The aim is to find, among 9 crystals that contain magnesium, a crystal whose minimum direct gap is 5.08 eV to within 0.20 eV. Candidates were calculated one after another using B3LYP in VASP 6.6.1. Before these calculations, all structures were relaxed with PBE.

The following table gives the previously known mean atomic mass for every candidate.

| candidate | structure | mean atomic mass (u) |
|---|---|---|
| MgSe | rock salt | 52 |
| MgS | rock salt | 28 |
| MgGeSn2O6 | R3 | 43 |
| MgZnF4 | Cmmm | 28 |
| MgTe | rock salt | 76 |
| MgCdSeS | P3m1 | 62 |
| MgZnBr4 | Cmmm | 68 |
| MgO | rock salt | 20 |
| LiMgAlF6 | P-31c | 19 |

Among crystals that contain magnesium, a higher mean atomic mass has in earlier results mostly gone together with a smaller minimum direct gap, and the search makes use of this. Starting with MgGeSn2O6, the result is 3.63 eV. To raise the result, a candidate with a lower mean atomic mass is needed. MgS, at 28 u, gives 5.19 eV. This crystal meets the target within the tolerance and is the one sought.